The volume per atom of Ga7InSe7S (P3m1) is to be brought to 22.66 Å³, within 0.20 Å³, by choosing the pressure. rev-vdW-DF2 calculations in VASP are used. Runs can be made at 0, 1.5, 3, 4.5 and 6 GPa only.

The first run, at 0 GPa, gives 25.14 Å³. So far the value was too high. The search moved to 3 GPa because pressure lowers the volume per atom. This run gave 23.20 Å³. A straight line through the last two runs reaches the target at about 3.8 GPa. The nearest available setting is 4.5 GPa. It gives 22.56 Å³. The result lies within the tolerance. No further runs were needed.